**A screen of crystals that contain indium for a given band gap**

We search among 9 crystals that contain indium for one with a band gap of 1.29 eV. A difference of 0.06 eV is allowed. Each candidate is calculated in turn with PBEsol in Quantum ESPRESSO.

The known values of the mean atomic mass are these:

```
candidate,mean atomic mass (u)
In2HgSe4 (Aem2),107
In2S3 (Cc),65
AlGaIn2AsN3 (P3m1),55
Li4VInO6 (Cm),24
GaIn3 (Fm-3m),104
Sc5InN6 (Cmmm),35
Ga3InSb2As2 (Pm),90
In3Ru (P4_2/mnm),111
Ga2In5Ag3Au2 (Cm),119
```

The mean atomic mass helps us here. In earlier results for crystals that contain indium, crystals with a higher mean atomic mass mostly had a smaller band gap.

The search begins with AlGaIn2AsN3, which gives 0.00 eV.

The value is below the target. Next comes Li4VInO6, whose mean atomic mass is lower at 24 u. The result is 2.57 eV.

The straight line through the last two results reaches the target at a mean atomic mass of about 39 u, and Sc5InN6 (35 u) is closest among those left. It gives 0.25 eV.

The search is over, and it found nothing. By the results and the search rule, the mean atomic mass of the wanted crystal should be between 24 u and 35 u. No untried candidate has a value there. The best result was that of Sc5InN6, which gave 0.25 eV.